The question was at which biaxial strain in the (0001) plane the volume per atom of Co2PtRuSi8 (R3m) reaches 13.924 Å³, within 0.010 Å³. It was answered by calculations with SevenNet-0 in SevenNet. Only -3, -2, -1 and 0 % are available as settings for these runs.

At 0 %, the first run gave 14.193 Å³.
Because the result so far was too high and stretching a crystal usually gives it more volume, −1 % was chosen next. It gave 14.121 Å³.
By a linear estimate through the last two runs, about −3.7 % would be needed. At −3 %, the nearest setting available, 13.926 Å³ was obtained.
With this result the target of 13.924 Å³ is reached within the tolerance, and the search was ended after three runs.